Calculations with PBE in VASP were used to establish at which strain along [100] under uniaxial stress the volume per atom of ZrTi2MoSi4 (Pm) comes to 15.636 Å³, with a tolerance of 0.020 Å³. Of all conceivable settings, runs are possible only at 0, +1.2, +2.4 and +3.6 %.

Starting at 0 % gave 15.404 Å³. As the result is too low and stretching a crystal usually gives it more volume, the search was moved accordingly. With +2.4 %, 15.585 Å³ was obtained.

From a straight line through the last two points, the target is expected at approximately +3.1 %, so the nearest available setting, +3.6 %, was used next, giving 15.678 Å³. Neither +2.4 % nor +3.6 % gives a result within the tolerance of the target, although 15.636 Å³ lies between the two. No further settings are available between them. The best result is 15.678 Å³, obtained with +3.6 %, and the target corresponds to about +3.1 % on a straight line between the two results.

A complete list of the runs, in the order in which they were performed, is given in the table below.

| strain (%) | volume per atom (Å³) |
|---|---|
| 0 | 15.404 |
| 2.4 | 15.585 |
| 3.6 | 15.678 |